The task in this exercise is to find the share of Co replaced by Ni that brings the density of AlCo (CsCl type) to 6.26 g/cm³, to within 0.01 g/cm³, using PBEsol as implemented in the unnamed code. Calculations are available only at the following settings: 0, 25, 50, 75 and 100 %.

At 50 %, the first result is 6.18 g/cm³. So far the value is below the target. A second point at 75 % gives 6.12 g/cm³. Next, a straight line through the two latest points suggests about 17 %. The nearest available choice, 25 %, yields 6.26 g/cm³. We have reached the target of 6.26 g/cm³ within the tolerance, so we stop.